The aim is to find the biaxial strain in the (0001) plane at which the mean nearest-neighbour distance of Mg2TaMoO6 (R3) equals 2.024 Å to within 0.001 Å. Calculations were performed with CHGNet 0.3.0 in the chgnet package. Calculations are available only at 0, +0.5, +1 and +1.5 %.

At +1.5 %, the first calculation yields 2.034 Å.

It is known that stretching a crystal usually moves its atoms apart. As the value so far is too high, the next run used +0.5 % and yielded 2.024 Å. With this result inside the tolerance, the search is complete. It required two runs.